### Searching crystals that contain oxygen for a wanted value of density

Out of 12 crystals that contain oxygen, the aim was to find one with a density of 7.26 g/cm³, allowing 0.10 g/cm³. Candidates were calculated one after another with PBE in VASP 6.6.1.

For every candidate, the mean atomic mass had been known beforehand. The table below gave it.

| candidate | mean atomic mass (u) |
|---|---|
| CaZn5O6 (P31m) | 38.6 |
| Zn3AlGaO6 (R3m) | 35.3 |
| VGaO4 (Pmc2_1) | 30.8 |
| CuSO4 (Pmn2_1) | 26.6 |
| MgMnO2 (C2/m) | 27.8 |
| Ga4GeO8 (C2/m) | 36.9 |
| TaNb3O10 (Pm) | 44.3 |
| ScRuBi2O6 (R3) | 66.0 |
| BaCaMg2O4 (P4/mmm) | 36.3 |
| Zr2HfNb2O10 (R-3m) | 47.1 |
| YSc2TiO6 (R32) | 32.3 |
| Hf2TiNbO8 (P2/m) | 52.1 |

Earlier data on crystals that contain oxygen showed a higher mean atomic mass mostly paired with a higher density. The next candidate was chosen with this in mind.

The search started with TaNb3O10. Its density was 4.13 g/cm³. The value lay below the target, so the search moved to a higher mean atomic mass. For ScRuBi2O6, with 66.0 u, the calculation gave 8.17 g/cm³. The last value exceeded the target, so Hf2TiNbO8, with its lower mean atomic mass of 52.1 u, was calculated next, giving 7.18 g/cm³. This crystal met the target within the tolerance, and the search ended after three runs.